Among 13 crystals that contain magnesium, a crystal is sought whose band gap equals 5.5 eV to within 0.2 eV. Candidates are calculated one after the other with r2SCAN in the unnamed code. The following table lists the mean nearest-neighbour distance of the candidates, taken from earlier calculations.

```
candidate,mean nearest-neighbour distance (Å)
MgTiO3 (cubic perovskite),2.06
MgCuPb2O4 (P4/mmm),2.05
Y3Mg3CuAg2 (Amm2),2.86
MgZn2CdS4 (P3m1),2.38
Mg2TeS (P3m1),2.54
MgZn2Se3 (P3m1),2.47
Mg7ZnO8 (Cmmm),2.09
LiMgBi (half-Heusler),2.82
MgCl2 (rutile),2.49
MgZr2BrN3 (P4/mmm),2.24
MgHfTlAg (F-43m),2.98
MgBe3O4 (P3m1),1.65
MgHfO3 (R3c),2.03
```

Within crystals that contain magnesium, earlier results show a smaller band gap mostly accompanying a larger mean nearest-neighbour distance, which guides the selection.

A first calculation for MgTiO3 yields 2.5 eV. Since the value is too low, a candidate with a smaller mean nearest-neighbour distance follows, namely MgBe3O4 with 1.65 Å. The calculation gives 5.6 eV. This crystal is the one looked for, and no further candidates need to be examined.